# Finding a crystal with a wanted ionisation energy among films that contain sulfur

I searched 9 films that contain sulfur for an ionisation energy of 4.6 eV, allowing 0.1 eV. The calculations were made with PBE in Quantum ESPRESSO, one candidate after another.

Earlier calculations provide the mean nearest-neighbour distance for all of the candidates, which I list here.

```
candidate,crystal structure,film,mean nearest-neighbour distance (Å)
Zn2CdHgS4(11-20),P3m1,10.0 Å,2.390
BiS2(001),C2/m,22.0 Å,2.430
Pb5TeS4(110),C2/m,8.2 Å,2.765
La2SO2(11-20),P-3m1,8.1 Å,2.428
Rb2S(111),–,"9 Å, Rb at the surface",3.391
Rb2S3(100),Cmc2_1,11.3 Å,2.575
CdPbSeS(11-20),R3m,6.2 Å,2.634
MgZnSeS(11-20),P3m1,4.1 Å,2.335
HgS(10-10),wurtzite,3.7 Å,2.495
```

Earlier results for films that contain sulfur show that those with a larger mean nearest-neighbour distance mostly have a lower ionisation energy. I used this to guide the choice of candidates. The first candidate was MgZnSeS(11-20), for which the ionisation energy came out as 6.3 eV. That is too high, so I took a crystal with a larger mean nearest-neighbour distance next: Pb5TeS4(110), with a mean nearest-neighbour distance of 2.765 Å. It gave 4.6 eV. That result identifies the crystal I was looking for, and no further candidates were examined.